Target: a Grüneisen parameter of 1.3, within 0.1. Candidates: 12 crystals that contain selenium. Method: PBEsol in Quantum ESPRESSO 7.5, one candidate per run.

Earlier calculations provide these shear moduli for the candidates:

```
candidate           shear modulus (GPa)
RuSe2 (Pnnm)                      88.85
BaCu2Se2 (I4/mmm)                 25.31
HgCdSe2 (P-4m2)                   14.40
Cd3HgSe4 (P-43m)                  14.64
NaNbSe2 (P6_3/mmc)                42.75
Zn2SeO (P-4m2)                    29.35
K2Li2SeS (Imma)                   17.56
OsSe2 (Pa-3)                     115.67
MgCdSeS (P3m1)                    15.70
ZnCdTeSe (Pmm2)                   18.98
La2SeO2 (P-3m1)                   51.15
Ba2SeS (P4/mmm)                   24.33
```

Within crystals that contain selenium, earlier results indicate that the Grüneisen parameter is mostly larger where the shear modulus is higher. This guides which candidate comes next.

First calculated is HgCdSe2: 0.3. Since the result lies below the target, La2SeO2 comes next, with a higher shear modulus of 51.15 GPa. Its value is 1.6. A straight line through the last two results puts the target at a shear modulus of about 42.67 GPa. Of the remaining candidates, NaNbSe2 comes nearest, at 42.75 GPa, and gives 1.3. With this result, the crystal sought is found after three runs.